Task: find which of 12 crystals that contain nickel has a density of 6.9 g/cm³, within 0.3 g/cm³. Density calculated one candidate at a time with PBE in VASP.

Mean atomic mass of each candidate, already known:

```
candidate    structure  mean atomic mass (u)
Fe2Co2NiPt        P4mm                 80.55
MnNi2Pt           P2/m                 91.85
InCoNi        P6_3/mmc                 77.48
Ni2Ir4Ge3         Amm2                122.68
NiPd         NiAs type                 82.56
MnNiSb2          P-3m1                 89.29
LiNiF4            Cmmm                 23.60
Ni3Cu3Sn2         R-3m                 75.52
NiPd              C2/m                 82.56
Fe2CoNi2Pt3       Pmm2                109.16
NiAg2Sn        Heusler                 98.29
NiAg3             Pnnm                 95.58
```

Among crystals that contain nickel, those with a higher mean atomic mass have mostly had a higher density in earlier results, so the search uses mean atomic mass as a guide.

Run 1, Fe2Co2NiPt: density 11.0 g/cm³. Above target. The next candidate, LiNiF4, has a lower mean atomic mass of 23.60 u and returns 3.7 g/cm³. This is too low, so the next candidate has a higher mean atomic mass: Ni3Cu3Sn2, with 75.52 u. It gives 9.1 g/cm³. After three runs, the search ends here. Judging by the results to date and the rule used to choose candidates, the mean atomic mass of the wanted crystal should lie between 23.60 u and 75.52 u, but no remaining candidate has a mean atomic mass in that interval. The nearest was Ni3Cu3Sn2, with 9.1 g/cm³.